At which biaxial strain in the (0001) plane does the volume per atom of WSe2 (P6_3/mmc) reach 19.344 Å³, within 0.070 Å³? This is answered with PBE+D3(BJ) calculations in GPAW 26.7.0. Calculations can be carried out only at the following settings: -4.5, -3, -1.5 and 0 %.

Starting at 0 %, the result is 19.804 Å³. Because stretching a crystal usually gives it more volume, a value that is too high indicates which side to search next. The choice is -1.5 %, giving 19.326 Å³. Here the result falls within the tolerance, which concludes the search.